**Identifying a crystal with a given Young's modulus among crystals that contain cadmium**

Which of 12 crystals that contain cadmium has a Young's modulus of 36.3 GPa, within 2.0 GPa? The Young's modulus is calculated for one candidate at a time with PET-OMat-S in UPET 0.3.1.

The table below lists the volume per atom of the candidates, as obtained in earlier calculations.

| candidate | volume per atom (Å³) |
|---|---|
| Cd3TeSeS (Cc) | 30.5 |
| Mg3CdTe3Se (P4/mmm) | 26.0 |
| Sr2Mg3CdBi2Sb2 (Cm) | 31.9 |
| ZnBeCd2Se4 (Pmm2) | 24.8 |
| Mg2CdCoO4 (Pm) | 13.4 |
| ZnCd2Hg2Se5 (Imm2) | 28.9 |
| ZnCd2HgS4 (Pc) | 24.7 |
| MgCd4O5 (I-4m2) | 16.0 |
| Cd6Te3Se2S (P31m) | 32.4 |
| CdCuS2 (P3m1) | 21.5 |
| Zn2CdCuO4 (P3m1) | 13.3 |
| RbCd6Au4 (P-6m2) | 23.9 |

The choice of the next candidate follows a tendency seen in earlier results for crystals that contain cadmium, where a larger volume per atom mostly goes with a lower Young's modulus.

The first candidate is ZnCd2HgS4, with a Young's modulus of 53.9 GPa.

This is too high, so a crystal with a larger volume per atom comes next: Cd3TeSeS, whose volume per atom is 30.5 Å³. It gives 40.8 GPa.

The value exceeds the target, so we turn to a larger volume per atom and calculate Sr2Mg3CdBi2Sb2 (31.9 Å³), which yields 50.5 GPa.

The calculation for Sr2Mg3CdBi2Sb2 does not follow the rule of thumb, since the result moves away from the target. Other factors besides the volume per atom matter, so we continue. With the result above the target, we continue with Cd6Te3Se2S, whose volume per atom is larger at 32.4 Å³. It gives 36.7 GPa.

No further crystals need to be examined, since this one meets the target within the tolerance.